### Target Debye temperature of Ge (diamond): scan over share of Ge replaced by Si

This search looked for the share of Ge replaced by Si at which Ge (diamond) had a Debye temperature of 393.0 K, within 10.0 K. All runs used PBE in GPAW 26.7.0. Only the settings 25, 62.5, 87.5 and 100 % were accessible to the calculations.

We started at 87.5 %, which gave 567.5 K.

This came out too high, but one run alone did not show the direction, so a second run followed at 62.5 %, giving 480.8 K.

A linear estimate from the last two runs put the target at about 37 %, so we ran at 25 %, the closest setting available. It gave 390.8 K.

This was within the tolerance, and the search ended there.